**Selecting from crystals with the wurtzite structure a crystal of given formation energy**

To identify, among 10 crystals with the wurtzite structure, a crystal with a formation energy of -1.13 eV/atom to within 0.04 eV/atom, LDA calculations in Quantum ESPRESSO are carried out for one candidate after another.

From earlier work, the mean nearest-neighbour distance is available for each of the candidates, and is collected in the following table.

<table>
<tr><th>candidate</th><th>mean nearest-neighbour distance (Å)</th></tr>
<tr><td>SiGe</td><td>2.3745</td></tr>
<tr><td>CdS</td><td>2.4962</td></tr>
<tr><td>CdSe</td><td>2.6041</td></tr>
<tr><td>HgSe</td><td>2.6267</td></tr>
<tr><td>TaN</td><td>1.9584</td></tr>
<tr><td>HfN</td><td>2.0858</td></tr>
<tr><td>GaN</td><td>1.9290</td></tr>
<tr><td>ZnSe</td><td>2.4097</td></tr>
<tr><td>InSb</td><td>2.7876</td></tr>
<tr><td>PbO</td><td>2.3221</td></tr>
</table>

For crystals with the wurtzite structure, previous results indicate that the formation energy tends to be higher when the mean nearest-neighbour distance is larger. This tendency informs which candidate is tried.

1. First in line is CdSe, with a calculated formation energy of -0.53 eV/atom.
2. This is too high, so a crystal with a smaller mean nearest-neighbour distance is taken next: PbO, whose mean nearest-neighbour distance is 2.3221 Å. It gives -1.12 eV/atom.

As the value lies within the tolerance of the target, this crystal is the one sought, found after two runs.